Worked exercise: setting the formation energy of CdSiAs2 (I-42d) through the share of As replaced by Sb

Using HSE06 in VASP 6.6.1, we searched for the share of As replaced by Sb at which the formation energy of CdSiAs2 (I-42d) equalled −0.212 eV/atom within 0.010 eV/atom. Calculations were limited to the settings 0, 25, 50, 75 and 100 %.

At 25 %, the first calculation gave −0.141 eV/atom.

Too high, but one run alone did not reveal which way to move. A run at 0 % followed and gave −0.211 eV/atom.

The result was close enough to −0.212 eV/atom, within the tolerance, and the search stopped here.